Which biaxial strain in the (10-10) plane gives GaP (R-3m) a minimum direct gap of 1.037 eV, allowing 0.010 eV? The answer comes from calculations with PBE, run in VASP. Runs can only be done at -2.4, -1.6, -0.8 and 0 %. Nothing in between is available.

The search begins at -2.4 %, with a result of 0.931 eV. Run 1 was at an end of the available range. The value was too low. The search continues on the one remaining side. Setting -1.6 % gives 1.012 eV.

The value moved toward the target without reaching it. Going further, to -0.8 %, gives 1.080 eV. Between the neighbouring settings -1.6 % and -0.8 % the result passes 1.037 eV, yet neither lands within the tolerance. -1.6 % is nearer, at 1.012 eV. By straight-line interpolation, the target would be reached at about -1.31 %.